This search seeks the biaxial strain in the (100) plane for which SiGeN2O (Cm) has a density of 3.77 g/cm³, with a tolerance of 0.01 g/cm³. Each run is a PBEsol calculation performed in VASP 6.6.1. Within this study, a crystal can be evaluated at -2.25, -1.5, -0.75 and 0 % only.

At 0 %, the initial calculation yields 3.72 g/cm³. So far the value is too low. It is known that stretching a crystal usually lowers its density. The search therefore moves to -0.75 %, and the result is 3.77 g/cm³. The target of 3.77 g/cm³ is thereby met within the tolerance, and the search stops here.